Which of these 11 crystals of the Cu3Au type has a Young's modulus of 70.4 GPa, within 10.0 GPa? We find out by calculating one candidate after another with PBEsol in the unnamed code.

For every candidate, the mean nearest-neighbour distance is available from earlier calculations. They are listed below.

```
candidate,mean nearest-neighbour distance (Å)
FeCo3,2.4659
Fe3Au,2.6181
Co3W,2.5106
TiPt3,2.7574
CoAu3,2.8047
ScIn3,3.1478
Ti3Zn,2.8004
Ti3Au,2.8417
InPt3,2.8235
PdPt3,2.7605
Cu3Ru,2.5690
```

Among crystals of the Cu3Au type, a larger mean nearest-neighbour distance has mostly gone with a lower Young's modulus in earlier results, so the search uses that.

1. We start with PdPt3, which gives 196.5 GPa.
2. The result is above the target, so we move to a larger mean nearest-neighbour distance. Ti3Au has 2.8417 Å and gives 77.0 GPa.

That fits, so the search stops with this crystal after two runs.